# Identifying a crystal with a target minimum direct gap among crystals with the rock-salt structure

We sought, among 10 crystals with the rock-salt structure, a crystal with a minimum direct gap of 2.3 eV to within 0.1 eV. Candidates were calculated one after another with LDA (VWN) using FLEUR. Prior to these calculations, the geometries were relaxed with PBEsol. For all candidates, the mean atomic mass is known in advance, as listed below.

```
candidate  mean atomic mass (u)
BaS                          85
SrO                          52
AlN                          20
RbH                          43
GaN                          42
RbF                          52
NaF                          21
CaS                          36
PbS                         120
RbBr                         83
```

The choice of candidates was guided by earlier results for crystals with the rock-salt structure, in which a higher mean atomic mass mostly goes with a smaller minimum direct gap.

The first candidate, NaF, gives a minimum direct gap of 6.0 eV.

As the result exceeds the target, we turned to a crystal with a higher mean atomic mass, namely BaS (85 u), which yields 2.1 eV.

Linear estimation from the two most recent results points to a mean atomic mass of about 82 u. Among the remaining crystals, RbBr, with 83 u, is closest and gave 4.0 eV.

With the target set at 2.3 eV, the search did not yield a matching crystal. The rule applied throughout, together with the results obtained, constrains the mean atomic mass of the wanted crystal to lie between 83 u and 85 u. None of the candidates not yet examined falls in this window, and the best approximation remains BaS, with 2.1 eV.